Which of 8 films that contain silver had an electron affinity of 3.5 eV, within 0.1 eV? To find out, we calculated the electron affinity of one candidate at a time, using PBEsol in GPAW. For each candidate, the band gap was available from earlier calculations, and we gathered these values into the table below.

```
candidate,crystal structure,film,band gap (eV)
GaAgAsBr(010),Cc,8.3 Å,1.12
Ag2S(010),Cmcm,10.4 Å,1.12
LaAgF4(11-20),R-3m,4.1 Å,3.71
LiAgSe(100),P2_1,4.1 Å,1.32
AgBiS2(11-20),R-3m,6.2 Å,0.68
AgAuTe(100),Cmcm,8.8 Å,0.55
GaAgSeS(010),Cc,12.3 Å,1.33
AgF(001),rock salt,4.9 Å,0.16
```

Our choice was guided by earlier results for films that contain silver. In those, a larger band gap had mostly come with a smaller electron affinity.

The first candidate was AgF(001), and its electron affinity came out as 5.7 eV. Since the value was too high, the next candidate needed a larger band gap. We took LaAgF4(11-20) (3.71 eV), which gave 3.0 eV. We were below the target. Following the rule of thumb, we tried GaAgSeS(010), whose band gap of 1.33 eV is smaller. The result was 4.4 eV. After three runs, the search ended without finding the crystal. The results, together with the rule we followed, put its band gap between 1.33 eV and 3.71 eV. None of the remaining candidates lay in that window. The nearest value we obtained was 3.0 eV, for LaAgF4(11-20).